**A crystal with a chosen minimum direct gap among crystals of space group Cc**

The task in this entry is to find, among 11 crystals of space group Cc, one whose minimum direct gap is 2.661 eV within 0.090 eV. Each candidate is calculated separately with LDA in CP2K. The mean nearest-neighbour distance of each candidate is known from earlier calculations and is listed below.

```
candidate,mean nearest-neighbour distance (Å)
Na4PbO3,2.178
Si5GeP8,2.232
TiGeN2O,1.778
AlIn2P3,2.403
SiSn,2.445
Na4GeO3,2.038
SiGe,2.347
Si5GeN8,1.726
BiSbN2O,2.120
BiSbS3,2.558
Na4SnO3,2.137
```

In earlier results for crystals of space group Cc, crystals with a larger mean nearest-neighbour distance mostly had a smaller minimum direct gap. I rely on this when picking the next candidate.

I start with SiSn and obtain 0.178 eV.

Since the result lies below the target, I choose a candidate with a smaller mean nearest-neighbour distance. It is Na4GeO3 (2.038 Å), and the result is 2.141 eV.

The value falls short of the target. Next comes TiGeN2O, with a smaller mean nearest-neighbour distance of 1.778 Å, and it gives 2.652 eV.

This is the crystal I was looking for.